## The mean nearest-neighbour distance of LaZn2 (Imma) as a function of biaxial strain in the (010) plane

At what biaxial strain in the (010) plane does LaZn2 (Imma) attain a mean nearest-neighbour distance of 2.768 Å, to within 0.002 Å? Calculations with PBEsol in VASP are used to answer this. Calculations are available only at the following settings: -1.5, -0.75, 0, +0.75 and +1.5 %.

Starting at 0 %, one obtains 2.759 Å. The result up to this point is too low. Given that stretching a crystal usually moves its atoms apart, the setting +0.75 % is examined next. It gives 2.767 Å. The target of 2.768 Å is thereby met within the tolerance, and the search stops here.